The task is to find the biaxial strain in the (100) plane at which ZrHfTi2Si8 (Pm) has an in-plane stress of 3.10 GPa. A deviation of 0.40 GPa is allowed. Each run uses PBEsol in VASP 6.6.1. Settings in between cannot be run. The allowed settings are -1.6, -0.8, +0.8 and +1.6 %.

We begin with -1.6 %. This gives -4.33 GPa. The result so far is too low. We know that more stretching needs more tensile stress. So the next run uses -0.8 %. It gives -2.12 GPa. A straight line through the last two runs reaches the target at about +1.09 %. The nearest available setting is +0.8 %. It gives 2.06 GPa. The last change helped, but not enough. We go on to +1.6 %, which gives 4.08 GPa. The target, 3.10 GPa, falls between the results for +0.8 % and +1.6 %. No setting lies between these two. Neither result is close enough. The best available is +1.6 %, which gives 4.08 GPa. Linear interpolation puts the target at about +1.21 %.